Here's the question: at which pressure does the volume per atom of Fe2SeS (P-6m2) reach 12.68 Å³, to within 0.02 Å³? We answer it with PBEsol calculations in Quantum ESPRESSO. The runs available to us cover 0, 2, 4 and 6 GPa, and nothing in between.

At 2 GPa, the first calculation comes out at 12.54 Å³. So far the result is too low. We know that pressure lowers the volume per atom. That points us to 0 GPa, which comes out at 12.68 Å³. Here the result is inside the tolerance, and the search is done after two runs.